The target was a minimum direct gap of 9.1 eV for C (diamond), within 0.1 eV, reached by varying the thickness of a hydrogen-capped film with (111) faces. The calculations used non-SCC DFTB+LJ in DFTB+. Runs were possible only at 4.1, 10.3, 16.5 and 22.6 Å.

Run 1 was made at 22.6 Å and gave 7.7 eV. Run 1, at the end of the range, fell short of the target. The search therefore continued on the one remaining side with 10.3 Å, which gave 8.1 eV.

The value approached the target without reaching it, so 4.1 Å was tried next. It returned 9.1 eV. As this lay within the tolerance, the search stopped here, having used three runs.

The table below records every run from this study in the order it was carried out.

\begin{tabular}{lr}
\hline
thickness (Å) & minimum direct gap (eV) \\
\hline
22.6 & 7.7 \\
10.3 & 8.1 \\
4.1 & 9.1 \\
\hline
\end{tabular}